Sought: which of 13 crystals that contain germanium has a minimum direct gap of 2.093 eV, within 0.200 eV. The minimum direct gap is calculated with r2SCAN in GPAW, one candidate at a time. Known formation energy of the candidates, from previous calculations:

| candidate | formation energy (eV/atom) |
|---|---|
| Si3Ge2Sn (P3m1) | 0.09 |
| Si2Ge2SnC (Imm2) | 0.18 |
| CsGeF3 (R3c) | −2.62 |
| GeAs2Te2S2 (Cm) | −0.01 |
| Mg2Ge2N3Cl3 (R3) | −0.77 |
| CsNaGe2Br6 (Pm) | −1.24 |
| LuGe3H3O6 (R3m) | −1.45 |
| SiGeSnO6 (P2) | −1.98 |
| CsGeIBr2 (P4/mmm) | −1.24 |
| Cs2GeF6 (Fm-3m) | −3.02 |
| Ge3Sb2Te3S3 (Cm) | −0.09 |
| Sc2SiGeO7 (Cm) | −3.07 |
| Ge8Te3Se2S3 (C2/m) | −0.08 |

Earlier results for crystals that contain germanium show that those with a higher formation energy mostly have a smaller minimum direct gap. This was used to guide the choice.

First candidate: Cs2GeF6. Result: 7.251 eV. Above target, so the next candidate has a higher formation energy: Ge8Te3Se2S3 at −0.08 eV/atom, giving 0.283 eV. A straight line through the last two results puts the target at a formation energy of about −0.84 eV/atom. Of those left, Mg2Ge2N3Cl3 comes nearest (−0.77 eV/atom) and gives 2.220 eV. The target of 2.093 eV is met by this crystal. The search is complete after three runs.